# Identifying a crystal with a specified elastic constant C11 among crystals of space group P-4m2 that contain germanium

Among 11 crystals of space group P-4m2 that contain germanium, a crystal is sought whose elastic constant C11 lies within 6.0 GPa of 192.5 GPa. The elastic constant C11 is obtained candidate by candidate from PET-OMat-S calculations in UPET 0.3.1.

For each candidate, the formation energy has been determined in earlier calculations. These values are as follows.

| candidate | formation energy (eV/atom) |
|---|---|
| Hf2SiGeS2 | -1.09 |
| Ge3Pb | 0.18 |
| Si14GeC | 0.07 |
| Zr2SiGeS2 | -1.19 |
| HfGe2Sn | 0.27 |
| GePb4C3 | 1.20 |
| MnAl2ReGe2 | -0.12 |
| Hf2NiPtGe2 | -0.84 |
| GeSn2C | 0.60 |
| CrAl2FeGe2 | -0.15 |
| NiPd2IrGe2 | -0.39 |

Earlier results for crystals of space group P-4m2 that contain germanium show that those with a higher formation energy mostly have a lower elastic constant C11, and this guides the choice of candidates.

The search started from Zr2SiGeS2, for which the calculated elastic constant C11 is 225.4 GPa.

Because the result is too high, a candidate with a higher formation energy followed, namely Hf2SiGeS2 with -1.09 eV/atom. The calculated value is 241.4 GPa.

Against expectation, the value for Hf2SiGeS2 lies further from the target, so the formation energy cannot account for everything. The search is continued nonetheless. Since the value exceeds the target, the next candidate was chosen with a higher formation energy. This is NiPd2IrGe2, at -0.39 eV/atom, and the result was 196.9 GPa.

As this agrees with the target of 192.5 GPa, the crystal in question is the one sought, found after three runs.